The question here is which strain along [110] under uniaxial stress brings the transverse strain of CuPd (CsCl type) to -0.7 % within 0.1 %, and we address it with PBEsol in VASP 6.6.1. Only the settings -2, -1, +1 and +2 % were available for the calculations, and any answer must be drawn from them.

Starting at +1 %, the calculation returns -0.4 %. The value so far was too high. Because a crystal that is stretched in one direction usually shrinks across it, the next run used +2 %, which gave -0.7 %. This lies within the tolerance, so the search ends here.